For Si5GeN8 (Pm), we search for the strain along [010] under uniaxial stress that gives a mean nearest-neighbour distance of 1.738 Å, with a tolerance of 0.001 Å. The calculations use PBE in VASP. The available settings are -3, -1.5, 0, +1.5 and +3 %. Nothing in between can be computed.

Our starting point is 0 %, with a result of 1.750 Å. The result so far is too high. Since stretching a crystal usually moves its atoms apart, the next run uses -1.5 %, which gives 1.745 Å. A straight line through the last two runs reaches the target at about -3.6 %. The nearest setting available is -3 %, which gives 1.738 Å. This is within the tolerance of the target, so the search stops here.